Here we have 12 crystals that contain arsenic, and we look for one with a band gap of 0.53 eV, within 0.04 eV. The band gap is calculated for one candidate at a time with PBE in GPAW 26.7.0. Keep in mind that the structures were first relaxed with PBEsol, and only then were the values calculated with another method.

Here is the mean atomic mass of each candidate, which is already known:

```
candidate          mean atomic mass (u)
SrTiNi2As2 (R3m)                   67.1
Cu8Sb3As (P4mm)                    79.0
Al5Sb2As2P (Cm)                    55.9
Al3As2PO12 (C2)                    25.2
AlGa2Sb2As (P3m1)                  80.8
Sb2As2Te3S3 (Cm)                   87.2
GaSbAs2 (Cm)                       85.3
SrAg4BiAs (R3m)                   114.7
GaInSbAs (P3m1)                    95.3
Ga2AsN (Cm)                        57.1
GaIn5As3P3 (Cm)                    80.1
Al2SbAs (Ima2)                     62.7
```

Earlier results tell us something useful about crystals that contain arsenic: when the mean atomic mass is higher, the band gap is mostly smaller. This guides which candidate we pick.

Our first candidate, Cu8Sb3As, gives 0.00 eV. To bring the value up, we go to a crystal with a lower mean atomic mass: SrTiNi2As2, at 67.1 u. This gives 0.00 eV. We are below the target, which points to a lower mean atomic mass. The next candidate is Ga2AsN, with a mean atomic mass of 57.1 u, and it gives 0.50 eV. That is the crystal we wanted. The search ends here.